# Finding the strain along [001] under uniaxial stress that gives Zr4HfN5 (I4/m) a target density

The task is to find the strain along [001] under uniaxial stress at which Zr4HfN5 (I4/m) has a density of 8.918 g/cm³, within 0.005 g/cm³. Calculations with LDA in SIESTA provide the answer. For this task, you pick your runs from -1.5, -1, -0.5 and 0 % and from nothing else.

A first calculation at -0.5 % gives 8.855 g/cm³. The current value is too low. From physics we know that stretching a crystal usually lowers its density, so -1 % is the sensible next choice. It yields 8.886 g/cm³. A straight line through the last two runs reaches the target at about -1.52 %. The nearest available setting is -1.5 %, which gives 8.919 g/cm³. The value is within the tolerance, and the search ends after three runs.